### Screening of crystals that contain iron for a specified mean nearest-neighbour distance

Which of 14 crystals that contain iron has a mean nearest-neighbour distance of 2.64 Å, within 0.01 Å? Candidates are calculated one by one, using PET-OMat-S in UPET 0.3.1.

Known values of mean atomic mass for the candidates are as follows.

```
candidate          mean atomic mass (u)
MnGaFeCo (F-43m)                   59.9
FePd (P3m1)                        81.1
MnFeNi (I4mm)                      56.5
FeCo6 (R-3m)                       58.5
LiFe6Si2Ge2 (R3m)                  49.4
FePb (P2_13)                      131.5
CsFeTe2 (C2/c)                    111.0
Mn3Fe4 (R-3m)                      55.5
Fe7Co5Ni2 (Cmmm)                   57.4
Fe2CoCu (P2/m)                     58.5
NbFe2 (P6_3/mmc)                   68.2
Fe6AuPt (P4/mmm)                   90.9
FeCoB2 (P2_1/m)                    34.1
Fe2CoNi5 (Pmmm)                    58.0
```

Past results for crystals that contain iron suggest that a higher mean atomic mass mostly means a larger mean nearest-neighbour distance, and this is used to guide the search.

Starting with Fe2CoCu, the mean nearest-neighbour distance comes out at 2.52 Å.

Next comes NbFe2, chosen for its higher mean atomic mass of 68.2 u because the last result was too low, and it yields 2.52 Å.

This is below the target, so a crystal with a higher mean atomic mass was chosen next: Fe6AuPt, whose mean atomic mass is 90.9 u. It gives 2.63 Å.

This crystal fits the target, and the search stops here.